We search 15 crystals of space group R3 for one with a band gap of 3.589 eV, within 0.200 eV, and calculate each candidate in turn with LAK in VASP. We relax the crystal structures with r2SCAN before these calculations. The table lists the mean atomic mass of each candidate, which is already known.

| candidate | mean atomic mass (u) |
|---|---|
| Co3PtSi4 | 61 |
| Cr4Se3S3 | 54 |
| Mg2TiGeSe6 | 64 |
| Ta3Nb3AlPt | 130 |
| Lu2YScO6 | 58 |
| Al2Ga3InN6 | 38 |
| SnAsPS6 | 46 |
| Mg3Al2S6 | 29 |
| Mg2GeSnSe6 | 71 |
| SnSbPS6 | 52 |
| ZrHf3WMoN6 | 83 |
| Co4Si3Ge | 49 |
| SnBiPS6 | 61 |
| Zn3Al2S6 | 40 |
| LaYAl2O6 | 38 |

We choose candidates using a trend from earlier results for crystals of space group R3: where the mean atomic mass is higher, the band gap is mostly smaller.

1. For SnAsPS6, the first candidate, we get 0.674 eV.
2. The value falls short, and Mg3Al2S6 (mean atomic mass 29 u, which is lower) comes next, giving 3.962 eV.
3. Too high, so we pick LaYAl2O6, with a higher mean atomic mass of 38 u, and get 4.761 eV.
4. The result for LaYAl2O6 moves away from the target, against the rule of thumb, so the mean atomic mass does not decide everything. We need a lower result, so we take Zn3Al2S6, with a higher mean atomic mass of 40 u. The calculation gives 3.637 eV.

The search therefore ends with this crystal as the one we are looking for.